At which biaxial strain in the (11-20) plane does the density of GaIn3AsN3 (P3m1) come to 6.211 g/cm³, within 0.008 g/cm³? This is answered by GFN1-xTB calculations carried out in tblite 0.8.0. Runs are restricted to -1, 0, +1 and +2 %, and no other settings can be used.

A first run is made at 0 %, giving 6.143 g/cm³. It is known that stretching a crystal usually lowers its density. With the current value too low, -1 % was therefore chosen next, and 6.208 g/cm³ was obtained. With this, 6.211 g/cm³ is matched within the tolerance after two runs, and the search is closed.